Question: which of 13 crystals that contain potassium has a density of states near the Fermi level of 0.43 states/eV per atom, within 0.03 states/eV per atom? The density of states near the Fermi level is calculated for one candidate at a time, with PBEsol in Quantum ESPRESSO. Known mean nearest-neighbour distance values for the candidates, from earlier calculations:

| candidate | structure | mean nearest-neighbour distance (Å) |
|---|---|---|
| K2MnAgF6 | Fm-3m | 2.187 |
| K2MnCuF6 | Fm-3m | 2.179 |
| KLaCd2O4 | P4/mmm | 2.319 |
| K2TaCl6 | Fm-3m | 2.627 |
| KCu4S3 | P4/mmm | 2.420 |
| KInSeO | Pmm2 | 2.350 |
| K2ZrWS6 | P4/mmm | 2.591 |
| K2NbCuO4 | P-6m2 | 2.082 |
| K2MnAuF6 | Fm-3m | 2.195 |
| K2TiWO6 | P4/mmm | 2.078 |
| K2LiMnF6 | Fm-3m | 2.121 |
| KNi2Se2 | I4/mmm | 2.538 |
| KLaZrNbO6 | F-43m | 2.176 |

For crystals that contain potassium, earlier results link a larger mean nearest-neighbour distance with a higher density of states near the Fermi level in most cases. Candidates are picked with this in mind.

Run 1 is KLaCd2O4. Result: 0.10 states/eV per atom. To bring the value up, KNi2Se2 is chosen (mean nearest-neighbour distance 2.538 Å, larger). Result: 1.07 states/eV per atom. On a linear estimate, the required mean nearest-neighbour distance is about 2.394 Å. The nearest remaining crystal, KCu4S3 with 2.420 Å, gives 0.46 states/eV per atom. This crystal fits the target, and the search ends after three runs.